### Finding the biaxial strain in the (001) plane that gives LiMg2Pt (Heusler) a chosen density

Using PBE in SIESTA, we look for the biaxial strain in the (001) plane at which LiMg2Pt (Heusler) has a density of 6.18 g/cm³, give or take 0.01 g/cm³. The workflow can run calculations only at -1, -0.5, 0, +0.5 and +1 %.

The search begins with a run at 0 %, which gives 6.22 g/cm³. The next run uses +0.5 %. It was chosen because the value so far is too high and because stretching a crystal usually lowers its density. The result is 6.20 g/cm³. The linear estimate from the last two runs is about +1.00 %, so the next run is at +1 %, the nearest available setting. It gives 6.17 g/cm³. The result is within the tolerance, which ends the search.